# LiF (rock salt): setting the birefringence by biaxial strain in the (001) plane

We want to know at what biaxial strain in the (001) plane the birefringence of LiF (rock salt) comes to 0.0053, give or take 0.0005. To find out, we run PBEsol in VASP 6.6.1. Calculations are limited to this set: -1.6, -0.8, 0, +0.8 and +1.6 %.

Starting at 0 %, we obtain 0.0000. Too low so far. To see which way the value moves, we try +0.8 % and get -0.0024.

Fitting a straight line to the last two points gives about -1.77 %. The closest setting we can use is -1.6 %, with a result of 0.0055. That falls within the tolerance, so the search is finished.

All runs from this page are collected below, in the order in which they were done.

```
strain (%)	birefringence, extraordinary less ordinary index
0	0.0000
0.8	-0.0024
-1.6	0.0055
```